Which of 9 crystals that contain palladium has a volume per atom of 19.12 Å³, within 0.30 Å³? You calculate the volume per atom for one candidate at a time with PET-OMAD-S in UPET 0.3.1. The table gives the mean atomic mass, already known, for every candidate.

| candidate | structure | mean atomic mass (u) |
|---|---|---|
| PdRh | Pmmn | 104.7 |
| CaPd2As2 | I4/mmm | 80.6 |
| Mg2PdPt | C2/m | 87.5 |
| Ca2CdPd2 | Immm | 81.1 |
| PdPtSbAs | P3m1 | 124.5 |
| ZnPdPb8 | C222 | 182.9 |
| NiPdSiGe | Pmn2_1 | 66.5 |
| Sc4Ni3PdSb4 | P-43m | 79.1 |
| Al2AgPd | Heusler | 67.1 |

For crystals that contain palladium, previous calculations show that mean atomic mass and volume per atom mostly rise together. A higher mean atomic mass thus points to a larger volume per atom, and we choose accordingly.

ZnPdPb8 comes first, with a volume per atom of 27.63 Å³. The result lies above the target. You move to a lower mean atomic mass and pick PdRh (104.7 u), which yields 14.00 Å³. Joining the last two results by a straight line, you expect the target at a mean atomic mass of about 134.1 u. You pick PdPtSbAs, at 124.5 u, and get 18.96 Å³. That matches the target of 19.12 Å³, and the search ends after three runs.